Screening crystals that contain manganese for a target density

Using LAMMPS 22 Jul 2025 with rigid-ion Morse, the density is calculated for one of 14 crystals that contain manganese after another, until one comes within 0.07 g/cm³ of 4.19 g/cm³.

Each candidate's mean atomic mass is already available, as listed here.

| candidate | structure | mean atomic mass (u) |
|---|---|---|
| MnZn3O4 | Pm-3m | 39 |
| ZrMnO3 | R-3 | 39 |
| MnZn2O3 | Imm2 | 39 |
| Ti2Mn3NiO8 | R-3m | 32 |
| MnAl2O4 | spinel | 25 |
| MgMnO2 | P3m1 | 28 |
| CaMnO2 | P4/mmm | 32 |
| MgMnO2 | P2_1/m | 28 |
| MnZnO2 | Pmc2_1 | 38 |
| MgMnO2 | C2/m | 28 |
| Mn2NiO3 | P-3m1 | 36 |
| ZrMn2SnO6 | R3 | 42 |
| Mg3MnO4 | Pm-3m | 24 |
| MnSiO3 | R-3 | 26 |

In earlier results for crystals that contain manganese, the ones with a higher mean atomic mass mostly had a higher density as well. This serves as a guide for the search. Starting with ZrMnO3, the calculation gives 5.08 g/cm³. That is too high, so the next candidate has a lower mean atomic mass: Ti2Mn3NiO8, with 32 u. It gives 4.63 g/cm³. A linear estimate based on the last two results gives a mean atomic mass of about 25 u. Since MnAl2O4 is nearest among those left, at 25 u, it is calculated next and gives 4.19 g/cm³. This is the crystal that was being looked for, so the search ends here.